# Finding the pressure at which Ba2TaBiO6 (P4/mmm) reaches a target mean nearest-neighbour distance

This section seeks the pressure that brings the mean nearest-neighbour distance of Ba2TaBiO6 (P4/mmm) to 2.2244 Å, within 0.0020 Å. The calculations are done with PBE in VASP. Within this work, runs are possible at 0, 3, 6 and 12 GPa and at no other settings.

With 6 GPa as the first setting, the result is 2.2469 Å.

It is known that pressure usually brings the atoms closer together. With the present value too high, the next run therefore uses 12 GPa, which yields 2.2239 Å. Here the tolerance is met, and the search stops after two runs in total.